The goal is a crystal with a density of states near the Fermi level of 0.80 states/eV per atom, within 0.03 states/eV per atom, from among 10 films that contain nickel. Each candidate is computed separately using PBE in VASP 6.6.1.

Earlier calculations give the mean nearest-neighbour distance for every candidate. The values are as follows.

| candidate | crystal structure | film | mean nearest-neighbour distance (Å) |
|---|---|---|---|
| CoNiPt2(110) | Pmmm | 4.4 Å | 2.57 |
| NiAuSn2(11-20) | P-3m1 | 12.5 Å | 2.63 |
| LuNi2B2C(100) | I4/mmm | 3.5 Å | 1.81 |
| LiNiP(100) | – | 8 Å, Li at the surface | 2.32 |
| Ga3Ni2(0001) | P-3m1 | 14.8 Å | 2.45 |
| Fe5Ni9Pd6(111) | – | 10 Å, Pd at the surface | 2.48 |
| Co2NiSiGe(11-20) | P-6m2 | 5.7 Å | 2.34 |
| NiCuTe2(10-10) | – | 7 Å, Te at the surface | 2.59 |
| Co2NiB3(100) | – | 8 Å, Ni at the surface | 1.93 |
| Co2NiSi6(10-10) | P-3m1 | 6.6 Å | 2.29 |

Earlier results for films that contain nickel show that those with a larger mean nearest-neighbour distance mostly have a higher density of states near the Fermi level. This guides the choice.

The search starts with CoNiPt2(110), which gives 1.58 states/eV per atom.

To bring the value down, a candidate with a smaller mean nearest-neighbour distance is taken: Co2NiB3(100), at 1.93 Å. The result is 0.44 states/eV per atom.

This is too low, so a crystal with a larger mean nearest-neighbour distance is next: Co2NiSi6(10-10), with 2.29 Å. It gives 0.52 states/eV per atom.

Since the value is too low, the search moves to a larger mean nearest-neighbour distance. Fe5Ni9Pd6(111), with 2.48 Å, gives 0.81 states/eV per atom.

This crystal is the one sought, and the search ends.